The task is to pick out, from 12 crystals that contain aluminium, one with a density of 6.033 g/cm³ within 0.200 g/cm³. The candidates are calculated singly with GAM in VASP.

Below is the mean atomic mass for every candidate, known before the search starts.

```
candidate	mean atomic mass (u)
AlGa3P2N2 (I4/mmm)	40.8
Al2CoNi (Heusler)	42.9
Al8NiAg7 (Pm-3m)	64.4
Al3Ni2Pt (P4/mmm)	65.6
AlAgO2 (P6_3/mmc)	41.7
AlFeO3 (R3c)	26.2
Al3GaP2N2 (I4/mmm)	30.1
AlAg (CsCl type)	67.4
AlWO4 (C2/m)	45.8
AlIn4P5 (I-4m2)	64.1
AlCuRu2 (Heusler)	73.2
Sr2NbAlO6 (Fm-3m)	39.1
```

In earlier results for crystals that contain aluminium, those with a higher mean atomic mass have tended to show a higher density, and we use that to choose the next candidate.

The search opens with Al3Ni2Pt. Its density is 8.407 g/cm³.

The result is above the target, so the next pick has a lower mean atomic mass. That is AlAgO2, with 41.7 u, and it gives 5.915 g/cm³.

This crystal meets the target of 6.033 g/cm³, which completes the search.